At which pressure does the density of Zr2HfNbO8 (R-3m) equal 7.70 g/cm³, within 0.01 g/cm³? Calculations with r2SCAN+rVV10 in VASP settle it. The search is limited to 0, 2.5, 5 and 7.5 GPa. Runs cannot be made at any other setting.

At 2.5 GPa, the first calculation gives 7.62 g/cm³. So far the result is too low. Since pressure raises the density, the search moves to 7.5 GPa. That run gives 7.75 g/cm³. A straight line through the last two runs reaches the target at about 5.6 GPa. The nearest available setting is 5 GPa. It gives 7.68 g/cm³. No available setting reaches 7.70 g/cm³ within the tolerance. The target lies between the results of 5 GPa and 7.5 GPa, which are neighbours. Of these, 5 GPa is closer, at 7.68 g/cm³. The line joining the two results meets the target at about 5.7 GPa.